To identify which of 11 films with (110) faces had a minimum direct gap of 3.108 eV within 0.100 eV, the candidates were calculated individually with r2SCAN+rVV10 in the unnamed plane-wave code. For each candidate, the mean nearest-neighbour distance obtained in earlier calculations is listed in the table that follows.

| candidate | crystal structure | film | mean nearest-neighbour distance (Å) |
|---|---|---|---|
| Y2Si2O7(110) | C2/m | 5.4 Å | 1.73 |
| HfO2(110) | P4_2/mnm | 10.4 Å | 2.01 |
| GaP(110) | zinc blende | 11.7 Å | 2.33 |
| LuVO4(110) | I4_1/amd | 10.0 Å | 1.79 |
| PbSe(110) | rock salt | 13.2 Å | 2.88 |
| Ti3Pb2O8(110) | C2/m | 10.6 Å | 1.94 |
| ScN(110) | zinc blende | 10.3 Å | 2.06 |
| Cs2SiF6(110) | Fm-3m | 9.4 Å | 2.00 |
| BP(110) | zinc blende | 11.3 Å | 1.93 |
| Cs2PtBr6(110) | – | 8 Å, Br at the surface | 2.75 |
| Si2N2O(110) | Cmc2_1 | 9.4 Å | 1.65 |

Earlier results for films with (110) faces showed that those with a larger mean nearest-neighbour distance mostly had a smaller minimum direct gap, and this guided the choice of candidates.

The first candidate was ScN(110), whose minimum direct gap came out as 2.123 eV. Being too low, the result led to the choice of LuVO4(110), a crystal with a smaller mean nearest-neighbour distance of 1.79 Å, which yielded 3.050 eV. This crystal satisfied the requirement of 3.108 eV, and the search closed after two runs.